# Pressure required for a given mean nearest-neighbour distance of TaNb4N5 (R-3m)

Target: a mean nearest-neighbour distance of 2.188 Å for TaNb4N5 (R-3m), within 0.001 Å. Variable: pressure. Method: r2SCAN+rVV10 in VASP 6.6.1. Only the settings 0, 4, 8, 12 and 16 GPa are accessible to the calculations.

Starting point: 0 GPa, with a result of 2.203 Å.

So far the result is too high. It is known that pressure usually brings the atoms closer together. The next setting is therefore 4 GPa, and it yields 2.195 Å.

The last two runs define a straight line that meets the target at about 7.5 GPa. At 8 GPa, the nearest setting available, the result is 2.187 Å.

The result matches 2.188 Å within the tolerance. The search ends here.